The pressure at which the volume per atom of HgSnTeSe (Ima2) attains 24.893 Å³, within 0.200 Å³, was located by means of PBE calculations in GPAW. Runs are available at 0, 1.5, 3 and 6 GPa and at no other settings.

We began at 0 GPa, which yielded 29.754 Å³. The current result was too high, and given that pressure lowers the volume per atom, the appropriate next setting was 3 GPa. This run returned 26.515 Å³. Since the step did not go far enough, the next point was taken beyond it, at 6 GPa, giving 24.926 Å³. The result is within the tolerance, and no further runs were needed. In total the search took three runs.